Using the unnamed code at the r2SCAN+D4 level, we search for the pressure that brings the lattice parameter b of B2PN (Amm2) to 2.827 Å within 0.001 Å. The accessible settings are limited to 0, 1, 2 and 3 GPa.

A first calculation at 0 GPa returns 2.832 Å. The value so far is too high. Since pressure usually shortens the lattice parameters, the next run uses 1 GPa and gives 2.827 Å. Since this matches the target of 2.827 Å within the tolerance, no further runs are needed.